# Finding a crystal with a given minimum direct gap among crystals that contain sulfur

Our goal is a crystal with a minimum direct gap of 2.23 eV, allowing 0.10 eV either way. There are 13 crystals that contain sulfur to choose from, and each calculation, done with evGW0@r2SCAN in VASP 6.6.1, covers one of them. All crystal structures were first relaxed with r2SCAN, and the calculations were then done on those structures. The candidates and their known mean atomic mass are as follows.

| candidate | structure | mean atomic mass (u) |
|---|---|---|
| ScGaAg2S4 | I-42m | 57.3 |
| MgAg2SnS4 | Ama2 | 60.9 |
| LiIrS2 | P-3m1 | 65.8 |
| MgZn3S4 | P3m1 | 43.6 |
| BaPtS3 | P6_3/mmc | 85.7 |
| IrSbS | P2_13 | 115.3 |
| LiInS2 | I-42d | 46.5 |
| PtSnS4 | Imma | 73.7 |
| MgSnPbS3 | P3m1 | 74.4 |
| NaIrS2 | P-3m1 | 69.8 |
| Zn2CdSeS2 | P3m1 | 64.4 |
| TeSO6 | R-3 | 32.0 |
| NaInS2 | I-42d | 50.5 |

Among crystals that contain sulfur, a higher mean atomic mass has mostly gone with a smaller minimum direct gap in earlier results, which tells us where to look.

First up is IrSbS, with a result of 2.03 eV. This is too low, so a crystal with a lower mean atomic mass is chosen next: BaPtS3, with a mean atomic mass of 85.7 u. It gives 2.10 eV. Since the result is too low, MgSnPbS3 comes next. Its mean atomic mass of 74.4 u is lower. The calculation gives 1.01 eV. Contrary to what we expected, MgSnPbS3 is further from the target. Clearly, more than the mean atomic mass matters. Being below the target, the result points to a lower mean atomic mass. For NaInS2 (mean atomic mass 50.5 u), the calculation gave 3.82 eV. The last two results define a straight line that meets the target at a mean atomic mass of around 64.0 u. The nearest remaining crystal is Zn2CdSeS2 (64.4 u), which gives 2.55 eV. Using a linear estimate through the last two points, we aim for a mean atomic mass of about 67.9 u. That leads us to NaIrS2, with 69.8 u, and the result is 2.24 eV. This crystal fits the target, and the search is done.